Using PBEsol in VASP 6.6.1, candidates from 13 crystals that contain potassium are calculated one after another to find a transverse speed of sound of 2.354 km/s, within 0.100 km/s.

Each candidate's volume per atom, known from earlier calculations, appears in the following table.

```
candidate,volume per atom (Å³)
CsKSnCl6 (F-43m),29.134
KTaO3 (cubic perovskite),12.706
K2NaScF6 (Fm-3m),15.142
KNbS3 (R3m),22.861
KInTe2 (I4/mcm),33.326
K2Se (antifluorite),36.850
KAgCl2 (P4/mmm),24.502
KLi3I4 (Pm-3m),31.306
KNbO3 (cubic perovskite),12.667
K4IF3 (Pm-3m),28.118
RbK3ZnP2 (R3m),34.358
KTlBr2 (P-3m1),35.385
K2PtCl4 (P4/mmm),28.522
```

Guiding the choice is a trend seen in earlier results for crystals that contain potassium, where a larger volume per atom mostly goes with a lower transverse speed of sound. A first calculation, for K2PtCl4, yields a transverse speed of sound of 1.545 km/s. Since the result is below the target, the next candidate has a smaller volume per atom. The choice is KNbS3 (22.861 Å³), which gives 2.381 km/s. Here the search stops, since this crystal meets the target within the tolerance.